### Finding the biaxial strain in the (0001) plane at which Cd2SO (P3m1) has a given density

Find the biaxial strain in the (0001) plane for which the density of Cd2SO (P3m1) equals 5.37 g/cm³, within 0.01 g/cm³. The calculations use PET-OMat-S+D3(BJ) and run in UPET 0.3.1. Calculations are available only at 0, +1.2, +2.4 and +3.6 %.

The first setting is 0 %. The value there is 5.48 g/cm³. We have a value that is too high. It is known that stretching a crystal usually lowers its density. This points to +1.2 % as the next setting. That run gives 5.42 g/cm³. A linear estimate from the last two runs gives about +2.2 %. The nearest available setting is +2.4 %. There we get 5.37 g/cm³. This is within the tolerance, so the search ends.